### The formation energy of crystals that contain niobium: a screening for a specified value

This search aims to identify, among 12 crystals that contain niobium, one whose formation energy equals −1.41 eV/atom within 0.09 eV/atom. The formation energy of each candidate is computed individually with PBE in CP2K 2026.2. The following table gives, for each candidate, the mean nearest-neighbour distance taken from earlier calculations.

| candidate | structure | mean nearest-neighbour distance (Å) |
|---|---|---|
| Hf2NbNiSi4 | Pm | 2.4714 |
| TaNbV2O10 | P4 | 1.7395 |
| NbAlO4 | I-4m2 | 1.9445 |
| ZrHfTaNb2N5 | Imm2 | 2.2039 |
| ZrHf2NbS8 | P-4m2 | 2.5279 |
| Li2TaNbO6 | I4mm | 1.9403 |
| Y6TaNbO14 | C2/m | 2.0969 |
| Na2TaNbO6 | P4/mmm | 2.1468 |
| ZrNbCu2 | Pmma | 2.6136 |
| LiNbN2 | R-3m | 2.1551 |
| ZrTiNb2Si4 | Pmmn | 2.6067 |
| HfNb3S8 | Cmmm | 2.4288 |

Earlier results for crystals that contain niobium show that those with a larger mean nearest-neighbour distance mostly have a higher formation energy. This guides the choice of candidates.

Beginning with Y6TaNbO14, the calculation yields a formation energy of −3.41 eV/atom. Since the value falls short of the target, the next candidate should have a larger mean nearest-neighbour distance. The calculation for ZrNbCu2, whose mean nearest-neighbour distance is 2.6136 Å, gives 0.03 eV/atom. The straight line defined by the two most recent results reaches the target at a mean nearest-neighbour distance near 2.3973 Å. Accordingly, HfNb3S8 is calculated next, its mean nearest-neighbour distance of 2.4288 Å being the closest among those left. The result is −1.07 eV/atom. Because the result lies above the target, the choice falls on a crystal with a smaller mean nearest-neighbour distance, namely ZrHfTaNb2N5 (2.2039 Å). The calculated value is −1.38 eV/atom. This crystal is therefore the one sought, and the search ends here.